## Selection of a crystal with a target shear modulus from crystals of two elements

The question addressed here is which of 15 crystals of two elements has a shear modulus of 21.57 GPa, within 1.00 GPa. The shear modulus is calculated with r2SCAN+D4 in the unnamed plane-wave code, one candidate at a time. For each candidate, the volume per atom has been obtained in earlier calculations. These values are as follows.

| candidate | structure | volume per atom (Å³) |
|---|---|---|
| In2Au | antifluorite | 23.3 |
| LiH | rock salt | 7.9 |
| Bi5Sb3 | R3m | 34.2 |
| AlAs | zinc blende | 22.7 |
| CdSe | P4/nmm | 25.1 |
| ZnSe | P4/nmm | 22.6 |
| CdSe | zinc blende | 28.5 |
| CdS | zinc blende | 25.1 |
| AgBr | zinc blende | 30.0 |
| BAs | zinc blende | 13.5 |
| NaH | rock salt | 13.7 |
| MgS2 | R-3m | 20.3 |
| HgF2 | fluorite | 14.1 |
| ZnF2 | Pbcn | 11.2 |
| GaAs | zinc blende | 22.5 |

Within crystals of two elements, earlier results show a lower shear modulus mostly accompanying a larger volume per atom, which guides the selection. A first calculation for HgF2 yields 19.32 GPa. This is too low, so a crystal with a smaller volume per atom is taken next: NaH, whose volume per atom is 13.7 Å³. It gives 22.05 GPa. The result matches the target of 21.57 GPa, so this is the crystal that was looked for.